The task is to find the strain along [11-20] under uniaxial stress at which NbWTe2S2 (P3m1) has a mean nearest-neighbour distance of 2.557 Å, to within 0.001 Å. The calculations use rev-vdW-DF2 in CP2K 2026.2. The choice of settings is limited to -3, -2, -1 and 0 %.

We start at 0 % and obtain 2.573 Å. It is known that stretching a crystal usually moves its atoms apart. The value so far is too high, so the next run uses -1 %, with a result of 2.567 Å.

A straight line through the last two points hits the target at about -2.7 %. At -3 %, the closest available, we obtain 2.558 Å. The deviation from the target of 2.557 Å is within the tolerance, so no further runs are needed.